Among 14 crystals of space group Cm, we look for one with a density of 4.128 g/cm³, within 0.400 g/cm³, calculating the density with PBEsol in the unnamed plane-wave code for one candidate at a time.

Below, the candidates are listed together with their known mean atomic mass.

| candidate | mean atomic mass (u) |
|---|---|
| Ba2MgInSiGe | 85.8 |
| ZnCd2HgS4 | 77.4 |
| Ta5WN6 | 97.7 |
| Pb4Se3S5 | 102.2 |
| Si2Sn | 58.3 |
| Ca5CdO6 | 34.1 |
| In2AuSb3 | 132.0 |
| In5Bi2AsP2 | 112.9 |
| ZrSiGeN4 | 35.4 |
| ZrHfTi2MoN5 | 53.1 |
| AlGa3In2SbAs5 | 80.2 |
| Si3Ge | 39.2 |
| La3YO6 | 60.2 |
| Hf3Ta5C5 | 115.4 |

In earlier results for crystals of space group Cm, candidates with a higher mean atomic mass mostly also had a higher density, so we let the mean atomic mass steer the search.

First in line is Ba2MgInSiGe. Its density is 4.758 g/cm³. The result exceeds the target, which points to a lower mean atomic mass. We therefore take AlGa3In2SbAs5 (80.2 u) and obtain 5.238 g/cm³. The rule of thumb fails for AlGa3In2SbAs5, whose result moved away from the target. The mean atomic mass is clearly not all that counts, but we keep going. Being above the target, this calls for a candidate with a lower mean atomic mass. ZnCd2HgS4, at 77.4 u, gives 5.873 g/cm³. The result for ZnCd2HgS4 moved away from the target, against the rule of thumb, so the mean atomic mass is not all that matters here. We continue the search. Since the value is too high, the next candidate should have a lower mean atomic mass. We chose Si2Sn, with 58.3 u, and found 3.980 g/cm³. This is close enough to 4.128 g/cm³ to satisfy the tolerance, and we take this crystal as the result.